Runs with r2SCAN in VASP 6.6.1 are to find the pressure at which the mean nearest-neighbour distance of SiO2 (Cc) is 1.595 Å, within 0.001 Å. Choice of setting is restricted to 0, 3, 6 and 9 GPa.

First run at 0 GPa: 1.608 Å.
Because pressure usually brings the atoms closer together and the current value is too high, 6 GPa is tried next. It gives 1.599 Å.
A straight line through the last two results points to about 8.7 GPa. 9 GPa is the nearest setting and gives 1.595 Å.
This lies within tolerance. No further runs are needed.